Our question: which of 14 crystals that contain aluminium has a formation energy of -0.39 eV/atom, within 0.07 eV/atom? We calculate the formation energy for one candidate at a time, with PBEsol in VASP.

We already know the mean atomic mass for every candidate. Here it is:

| candidate | structure | mean atomic mass (u) |
|---|---|---|
| Y3Sc2AlN6 | Cm | 39 |
| Al6Co2Ni2CuPt | Pmm2 | 55 |
| InAlN2 | P4/mmm | 42 |
| AlGaInSb3 | Cc | 96 |
| Al3InSbAsP2 | Pm | 57 |
| Al3InSb2As2 | C2 | 74 |
| CaAl2Si2 | P-3m1 | 30 |
| MgAlGa3CdO8 | R3m | 36 |
| Sr4Li4Al3Sn | P3m1 | 48 |
| AlGaSe3 | C2/m | 67 |
| Al2GaBAs3N | Amm2 | 47 |
| Al7GaNi4 | R3m | 41 |
| Al4In4Bi4As3P | Imm2 | 104 |
| Al3NiCuIr | P4mm | 66 |

We can use a trend seen in crystals that contain aluminium. Those with a higher mean atomic mass mostly have a higher formation energy.

1. Our first calculation is for Sr4Li4Al3Sn. It gives -0.18 eV/atom.
2. Too high, so the next pick has a lower mean atomic mass. That is Al7GaNi4, at 41 u, and it comes out at -0.44 eV/atom.

So this is the crystal that matches the target of -0.39 eV/atom. The search ends.